Goal: a maximum atomic spin moment of 2.704 μB ± 0.007 μB for Fe2Ni5 (C2/m), by varying the biaxial strain in the (001) plane. Calculations: PBEsol, VASP 6.6.1. Runs are possible only at 0, +1.5, +3 and +4.5 %.

At 0 %: 2.608 μB. Since the first run, at an end setting, already gave a value that is too low, only one side is left. Next: +1.5 %, giving 2.645 μB.

The last two runs, joined by a straight line, point to about +3.9 %. At +4.5 %, the closest available, the result is 2.719 μB. Bracketed by +1.5 % and +4.5 %, the target is sought at +3 %, which gives 2.682 μB. The target 2.704 μB lies between the results for +3 % and +4.5 %, but neither is within the tolerance. Closest is +4.5 %, with 2.719 μB. A straight line between the two reaches the target at about +3.9 %.